Dependence of the mean nearest-neighbour distance of AlAs (wurtzite) on the share of As replaced by P

This section determines the share of As replaced by P that brings the mean nearest-neighbour distance of AlAs (wurtzite) to 2.3770 Å, to within 0.0050 Å, using PBEsol as implemented in VASP. Calculations are available only at the settings 0, 25, 50, 75 and 100 %.

A first calculation at 50 % gives a value of 2.3906 Å. Since the result is too high and its dependence on the setting is not yet known, a second calculation is made at 100 %, giving 2.3665 Å.

A straight line through the last two runs reaches the target at about 78 %. The nearest available setting is 75 %, which gives 2.3786 Å. Since this value is within the tolerance of the target value, no further runs are needed.